Target: a volume per atom of 26.060 Å³ (tolerance 0.050 Å³) for SiGe2Sn (Cm), adjusted through the strain along [100] under uniaxial stress. Method: PBE, the unnamed code. The computed settings are restricted to -3, -1.5, 0, +1.5 and +3 %.

The initial calculation at -3 % yields 25.339 Å³. The result is too low. The side of the next step is fixed by the fact that stretching a crystal usually gives it more volume, and the run at 0 % gave 25.808 Å³.

The last two results, connected by a straight line, meet the target at about +1.6 %. At +1.5 %, the closest available setting, the result is 26.064 Å³. The deviation from the target of 26.060 Å³ is within the tolerance, and the search ends after three runs.